The question is which of 8 crystals that contain gallium reaches a minimum direct gap of 2.622 eV, within 0.080 eV. I compute the candidates one by one with RPBE in GPAW. The calculations start from structures previously relaxed with LDA. Below, the candidates are listed with their known mean atomic mass.

| candidate | mean atomic mass (u) |
|---|---|
| Ga2Te3 (Cc) | 104.45 |
| YAlGa2N4 (Pm) | 38.92 |
| GaIn7As2P6 (Pm) | 75.57 |
| Ga3AlN4 (P-43m) | 36.52 |
| AlGa3P4 (Cm) | 45.01 |
| Ga3AlAs4 (Cm) | 66.98 |
| Ga3AlN4 (Cm) | 36.52 |
| AlGa6InAs6P2 (Cm) | 66.98 |

I chose candidates with this in mind: among crystals that contain gallium, earlier results show that the minimum direct gap is mostly smaller where the mean atomic mass is higher.

My first calculation is for Ga2Te3 and gives 0.669 eV. To bring the value up, I pick AlGa3P4, with a lower mean atomic mass (45.01 u), and get 1.685 eV. Too low, so next comes Ga3AlN4 (P-43m) with a lower mean atomic mass of 36.52 u, giving 2.607 eV. So this crystal is the one I was looking for, found after three runs.